Search among 14 films that contain lead for an electron affinity of 2.40 eV (tolerance 0.07 eV). Each candidate run separately, HSE06@PBE in GPAW. Structures relaxed beforehand with PBEsol. From earlier calculations, band gap is already available for each candidate:

| candidate | crystal structure | film | band gap (eV) |
|---|---|---|---|
| Pb2SeS(110) | P4/mmm | 12.0 Å | 1.36 |
| SrPbF4(11-20) | R-3m | 8.3 Å | 6.15 |
| Pb6TeSe2S3(100) | C2/m | 19.2 Å | 0.61 |
| CaPbTeSe(11-20) | – | 9 Å, Se at the surface | 2.06 |
| Sn2PbTe2Se(11-20) | P3m1 | 4.4 Å | 1.41 |
| PbCO3(010) | Pnma | 5.2 Å | 5.50 |
| MgPbSeS(11-20) | R3m | 8.0 Å | 2.43 |
| Sn2PbO3(010) | P2_1/m | 5.9 Å | 1.62 |
| MgPbSe2(110) | – | 9 Å, Mg at the surface | 1.75 |
| PbBrF(100) | P4/nmm | 8.3 Å | 4.30 |
| CdPbO2(010) | P2_1/m | 8.0 Å | 3.14 |
| PbF2(111) | fluorite | 17.0 Å | 5.53 |
| PbI2(001) | rutile | 11.8 Å | 2.46 |
| BaPbH2Cl2(100) | – | 9 Å, Pb at the surface | 2.91 |

Earlier results for films that contain lead show that a larger band gap mostly goes with a smaller electron affinity. This guides the choice of candidates here.

Began with Pb2SeS(110), which gives 3.27 eV.

Above target, so larger band gap next: CdPbO2(010), band gap 3.14 eV, gives 2.88 eV.

Linear estimate puts the band gap at about 5.33 eV, so PbCO3(010) (5.50 eV) is next. It gives 2.39 eV.

That meets the target of 2.40 eV, so this crystal is the one looked for. Stopped after three runs.